Selecting from crystals of two elements by Sommerfeld coefficient

One at a time, 11 crystals of two elements are calculated with PBEsol+DMFT in w2dynamics until one has a Sommerfeld coefficient of 6.5 mJ/(K²·mol of atoms), within 0.6 mJ/(K²·mol of atoms). All structures had first been relaxed, using PBEsol. The calculations assume a paramagnet at 600 K. For each candidate, the quasiparticle mass enhancement is known from earlier calculations:

| candidate | structure | mass enhancement |
|---|---|---|
| NiSe | NiAs type | 1.468 |
| Co2Si | P6_3/mmc | 1.497 |
| Mn3Al | P6_3/mmc | 3.206 |
| Co3As | Pm-3n | 2.249 |
| Ga12Mo | Im-3 | 1.025 |
| NbS | WC type | 1.114 |
| Fe3N | P-6m2 | 2.295 |
| Fe2S3 | R-3c | 1.335 |
| FeSi2 | P4/mmm | 1.325 |
| Nb2Co7 | C2/m | 1.599 |
| In2Co | I4/mcm | 1.401 |

For crystals of two elements, earlier results link a larger quasiparticle mass enhancement to a larger Sommerfeld coefficient in most cases, which guides the choice of candidate.

The search starts with Co3As: 17.0 mJ/(K²·mol of atoms).

This is more than the target, which points toward a smaller quasiparticle mass enhancement. NbS, with 1.114, gives 1.7 mJ/(K²·mol of atoms).

The last two results, joined by a straight line, suggest a quasiparticle mass enhancement of about 1.470. Among the rest, NiSe (1.468) is nearest. It gives 2.3 mJ/(K²·mol of atoms).

That is too low, so a crystal with a larger quasiparticle mass enhancement comes next: Nb2Co7, with 1.599. It gives 6.8 mJ/(K²·mol of atoms).

That meets the target of 6.5 mJ/(K²·mol of atoms), and the search stops after four runs.